The question here is which of 11 sheets that contain tin has a minimum direct gap of 0.994 eV, within 0.060 eV. The minimum direct gap is calculated one candidate at a time with r2SCAN+D3(BJ) in VASP.

Previous calculations have established the mean nearest-neighbour distance of each candidate. These values are collected here.

| candidate | form | mean nearest-neighbour distance (Å) |
|---|---|---|
| SnSeS | turned 180°, Se over Se | 2.6270 |
| SnF4 | 2 layers | 1.9501 |
| TiSn2Se6 | 2 layers | 2.6324 |
| ZrSn2S6 | 2 layers | 2.5600 |
| GeSnSe3S | single layer | 2.5407 |
| ZrSn3Se8 | 2 layers | 2.6981 |
| Sn4TeSe4S3 | 2 layers | 2.6580 |
| ZrSnS4 | 2 layers | 2.5543 |
| ZnSn5O6 | 2 layers | 2.1245 |
| ZrPtSn2Se8 | 2 layers | 2.5814 |
| SnS2 | turned 180°, S over S | 2.5663 |

For sheets that contain tin, previous results indicate that the minimum direct gap is mostly smaller where the mean nearest-neighbour distance is larger. This trend is used to choose candidates. For ZrSn3Se8, the first crystal calculated, the result is 0.600 eV. That is below the target, so we choose SnSeS, whose mean nearest-neighbour distance of 2.6270 Å is smaller. It gives 1.528 eV. A straight line through the last two results places the target at a mean nearest-neighbour distance of about 2.6679 Å. The closest remaining candidate is Sn4TeSe4S3 (2.6580 Å), which gives 0.955 eV. This is the crystal that was looked for, so the search ends here.